This section searches 8 crystals that contain aluminium for one with an effective hole mass of 1.985 mₑ, to within 0.070 mₑ. Candidates are calculated one at a time with PBE+D3(BJ) in CP2K 2026.2. The band gap of each candidate, known from earlier calculations, is listed in the table below.

| candidate | structure | band gap (eV) |
|---|---|---|
| Al4AsP3 | Amm2 | 1.4 |
| Al3InAs2P2 | Pm | 1.0 |
| AlInS3 | P6_3/mmc | 1.1 |
| AlInCdO4 | R3m | 1.0 |
| InAlN2 | P-4m2 | 1.1 |
| AlGa2As3 | C222_1 | 0.9 |
| Al5Sb3As2 | I-4m2 | 0.9 |
| LuAl2GaO6 | R3 | 4.0 |

Earlier results for crystals that contain aluminium indicate that a larger band gap mostly goes together with a larger effective hole mass. The choice of candidates was based on this.

1. The first candidate is AlInS3, and its effective hole mass comes out as 0.712 mₑ.
2. As this is below the target, the next candidate is Al4AsP3, whose band gap of 1.4 eV is larger. Its calculation yields 0.313 mₑ.
3. For Al4AsP3, the value moved away from the target rather than towards it. The band gap therefore does not determine the outcome on its own, and the search goes on. Since the result lies below the target, the next candidate should have a larger band gap. This is LuAl2GaO6, with 4.0 eV, and its calculation gives 1.942 mₑ.

At 1.942 mₑ, LuAl2GaO6 falls within the tolerance, and it is taken as the answer. In all, three runs were needed.